Aim of these runs: find the strain along [0001] under uniaxial stress at which the mean nearest-neighbour distance of AlAg (R-3m) comes to 2.821 Å within 0.002 Å. Method: PBE, program: VASP. I can only run the calculations at 0, +0.8, +1.6 and +2.4 %.

The first setting I try is 0 %. Result: 2.809 Å.

The value so far is too low. Since stretching a crystal usually moves its atoms apart, I moved to +0.8 %, which gives 2.821 Å.

That is within the tolerance, so I stop here after two runs.